## Matching a required work function within a set of films with (100) faces

We now seek, among 16 films with (100) faces, a crystal with a work function of 4.076 eV, allowing 0.040 eV. The work function is obtained with PBEsol in GPAW for one candidate after another.

We begin from the mean nearest-neighbour distance of the candidates, available from earlier calculations and listed below.

<table>
<tr><th>candidate</th><th>crystal structure</th><th>film</th><th>mean nearest-neighbour distance (Å)</th></tr>
<tr><td>ScBSe3(100)</td><td>I-4m2</td><td>7.2 Å</td><td>2.2043</td></tr>
<tr><td>Mn2Ga5(100)</td><td>P4/mbm</td><td>4.3 Å</td><td>2.4459</td></tr>
<tr><td>NbAs2(100)</td><td>C2/m</td><td>16.3 Å</td><td>2.6053</td></tr>
<tr><td>Li2CdAg(100)</td><td>F-43m</td><td>11.4 Å</td><td>2.7360</td></tr>
<tr><td>Fe2TeSe(100)</td><td>Pmmn</td><td>5.8 Å</td><td>2.3662</td></tr>
<tr><td>W2MoSi4Ge2(100)</td><td>Fmm2</td><td>6.9 Å</td><td>2.5444</td></tr>
<tr><td>LuCoCuP2(100)</td><td>I-4m2</td><td>3.8 Å</td><td>2.2680</td></tr>
<tr><td>Fe4Ni(100)</td><td>C2/m</td><td>5.7 Å</td><td>2.3718</td></tr>
<tr><td>Ti2TaSi6(100)</td><td>–</td><td>7 Å, Ta at the surface</td><td>2.4628</td></tr>
<tr><td>Ta3Ga2(100)</td><td>–</td><td>10 Å, Ga at the surface</td><td>2.5966</td></tr>
<tr><td>BaAu2Sn2(100)</td><td>P4/nmm</td><td>7.1 Å</td><td>2.9117</td></tr>
<tr><td>PtBi2(100)</td><td>I4/mmm</td><td>5.1 Å</td><td>2.8507</td></tr>
<tr><td>Mn2AlB2(100)</td><td>Cmmm</td><td>7.2 Å</td><td>2.0018</td></tr>
<tr><td>V2Ga4In(100)</td><td>–</td><td>9 Å, In at the surface</td><td>2.6102</td></tr>
<tr><td>KGa2In2(100)</td><td>I4/mmm</td><td>6.9 Å</td><td>2.8565</td></tr>
<tr><td>WAs2(100)</td><td>C2/m</td><td>7.9 Å</td><td>2.5568</td></tr>
</table>

The choice is guided by what earlier results show for films with (100) faces: a larger mean nearest-neighbour distance usually comes with a smaller work function.

Starting with Mn2AlB2(100), we find a work function of 4.608 eV. The result lies above the target. We therefore turn to a crystal with a larger mean nearest-neighbour distance, namely LuCoCuP2(100) (2.2680 Å), and obtain 4.559 eV. This is too high, so the next candidate should have a larger mean nearest-neighbour distance: W2MoSi4Ge2(100), with a mean nearest-neighbour distance of 2.5444 Å. It gives 4.394 eV. Too high. Following the rule of thumb, we choose Li2CdAg(100), whose mean nearest-neighbour distance of 2.7360 Å is larger, and find 3.768 eV. By a linear estimate the target should lie at a mean nearest-neighbour distance of about 2.6417 Å. No remaining candidate is closer than V2Ga4In(100), at 2.6102 Å, and its result is 4.112 eV. With this, the crystal that matches the target of 4.076 eV has been found.